Which strain along [111] under uniaxial stress gives Si (diamond) a mean nearest-neighbour distance of 2.3151 Å, within 0.0010 Å? Calculations with LDA in GPAW will tell us. The runs available to us cover -2, -1, 0, +1 and +2 %, and nothing in between.

The first run, at 0 %, gives 2.3410 Å. With the value too high, and given that stretching a crystal usually moves its atoms apart, the next setting to try is −1 %. It gives 2.3281 Å. A linear estimate from the last two runs points to about −2.0 %. Taking the nearest available setting, −2 %, we get 2.3158 Å. That is within the tolerance, so we stop.